### Searching crystals that contain nitrogen for a target maximum zone-centre phonon frequency without LO shift

The task: find one of 12 crystals that contain nitrogen whose maximum zone-centre phonon frequency without LO shift is 1180 cm⁻¹, within 20 cm⁻¹. We calculate candidates one by one with SevenNet-l3i5 in SevenNet 0.13.0.

Earlier calculations give the mean nearest-neighbour distance of each candidate. The table lists them.

\begin{tabular}{lr}
\hline
candidate & mean nearest-neighbour distance (Å) \\
\hline
Zr2HfAlN4 (I-4m2) & 2.16 \\
B2SbN3 (Cmc2\_1) & 1.64 \\
TaNbN2 (P-3m1) & 2.24 \\
YScInN3 (Imm2) & 2.31 \\
TiMo3CN3 (P3m1) & 2.17 \\
AlNO4 (P6\_3mc) & 1.43 \\
Ti2Ta4C3N3 (P-62m) & 2.23 \\
Zr3AlMo2N6 (P3m1) & 2.21 \\
YScGaN3 (Imm2) & 2.21 \\
Al3Ga2N5 (R3m) & 1.91 \\
ZrHfCN (P4/mmm) & 2.32 \\
GdN (rock salt) & 2.49 \\
\hline
\end{tabular}

Among crystals that contain nitrogen, a larger mean nearest-neighbour distance mostly goes with a lower maximum zone-centre phonon frequency without LO shift, as earlier results show. This guides our next pick.

The first candidate is TiMo3CN3. Its maximum zone-centre phonon frequency without LO shift comes out as 532 cm⁻¹.

The result lies below the target. The next candidate needs a smaller mean nearest-neighbour distance. We take AlNO4 (1.43 Å) and get 1190 cm⁻¹.

This crystal meets the target. No further calculation is needed.